GeTe (R3m): adjusting the biaxial strain in the (0001) plane to set the density

The task is to find the biaxial strain in the (0001) plane that gives GeTe (R3m) a density of 6.00 g/cm³ within 0.01 g/cm³. Each run is an r2SCAN calculation in VASP 6.6.1. Runs are restricted to the following settings: -1.6, -0.8, 0, +0.8 and +1.6 %.

A first calculation at 0 % returns 5.96 g/cm³. So far the value is too low. The next setting follows from the fact that stretching a crystal usually lowers its density, which points to -1.6 %. Its result is 6.04 g/cm³. A straight line through the last two runs reaches the target at about -0.80 %. The nearest available setting is -0.8 %, which gives 6.00 g/cm³. The value is acceptably close to 6.00 g/cm³, so no further runs are needed.